Using VASP 6.6.1 with r2SCAN, we calculate the volume per atom of one candidate at a time until one of the 10 crystals of space group P-3m1 comes within 0.80 Å³ of 25.66 Å³. The mean atomic mass of all candidates is known beforehand and is given in the table.

```
candidate,mean atomic mass (u)
La2O3,65
GeSb4Te7,121
Te2S3,70
MoTe2,117
GeSn2,103
Ti3C2,34
Li2RuN2,29
CdI2,122
Ge2Sb2Te5,114
YbZn2F2,68
```

The search is guided by a trend seen in earlier results for crystals of space group P-3m1, where a higher mean atomic mass mostly goes with a larger volume per atom. We start with Li2RuN2. Its volume per atom is 8.77 Å³. Since we are below the target, we move to a higher mean atomic mass. The candidate is Te2S3 (70 u), and it gives 26.17 Å³. This result agrees with 25.66 Å³ within the tolerance, and the search ends with this crystal after two runs.